Target: a formation energy of -1.4398 eV/atom, within 0.0400 eV/atom. Candidates: 12 crystals of space group P-6 that contain nitrogen. Method: PBE in CP2K 2026.2, one candidate per run. Values of mean nearest-neighbour distance for each candidate, from earlier calculations, are listed below.

```
candidate,mean nearest-neighbour distance (Å)
TaAlN2,2.0586
Hf3Sn3N8,2.0438
Zr3Sn3N8,2.0674
TaNbCN,2.1078
Si3Ge3N8,1.7779
Ti3Sn3N8,1.9639
ZrTaN2,2.1072
TaVN2,2.0375
Ge3Sn3N8,1.9247
TiTaN2,2.0598
ZrWN2,2.0987
TaRuN2,2.0487
```

Earlier results for crystals of space group P-6 that contain nitrogen show that those with a larger mean nearest-neighbour distance mostly have a lower formation energy. This guides the choice of candidates.

For Zr3Sn3N8, the first candidate, the calculated formation energy is -0.4994 eV/atom. Too high. Moving to a larger mean nearest-neighbour distance, the next run is ZrTaN2 (mean nearest-neighbour distance 2.1072 Å), with a result of -1.4388 eV/atom. This crystal is the one sought, and the search ends.